The aim is to find the pressure at which the band gap of PbSe (rock salt) equals 0.34 eV, within a tolerance of 0.01 eV. The calculations use r2SCAN+rVV10 in VASP. The set of settings at which calculations were possible is limited to 0, 1, 2 and 4 GPa.

Calculated at 2 GPa, the value is 0.46 eV. The result exceeds the target, but one run alone does not show which way to move. A second run at 1 GPa gives 0.52 eV. A straight line through the preceding two runs meets the target at approximately 4.0 GPa. Since 4 GPa is the nearest setting available, the calculation is made there, giving 0.34 eV. Since this agrees with the target of 0.34 eV to within the tolerance, the search concludes after three runs.